CoNi6Cu (P4/mmm): strain along [001] under uniaxial stress required for a target density

The question is at which strain along [001] under uniaxial stress the density of CoNi6Cu (P4/mmm) reaches 9.394 g/cm³, within 0.004 g/cm³. Calculations with PBEsol in VASP answer it. No settings other than -1.6, -0.8, 0, +0.8 and +1.6 % were accessible to the calculations.

The first run, at +1.6 %, gives 9.351 g/cm³. It is known that stretching a crystal usually lowers its density. As the current value is too low, the next run uses +0.8 % and gives 9.373 g/cm³.

A straight line through the last two runs reaches the target at about +0.04 %. The nearest available setting, 0 %, gives 9.395 g/cm³. The result meets the target of 9.394 g/cm³ within the tolerance, so the search stops here.

The following table gives all runs in the order of their execution.

| strain (%) | density (g/cm³) |
|---|---|
| 1.6 | 9.351 |
| 0.8 | 9.373 |
| 0 | 9.395 |